Sought here is the biaxial strain in its plane that gives GeBi2Te4 (single layer) a film height of 11.13 Å within 0.02 Å. The values come from vdW-DF-cx in SIESTA. Runs are possible only at -1, 0, +1 and +2 %.

Starting at 0 % yields 11.35 Å.

That is too high, and one run does not show which way to go, so a second run follows at -1 %. It gives 11.45 Å.

From the last two results, a straight line suggests roughly +2.2 %. The nearest choice is +2 %, which gives 11.14 Å.

This falls within the tolerance, so the search for 11.13 Å ends with three runs.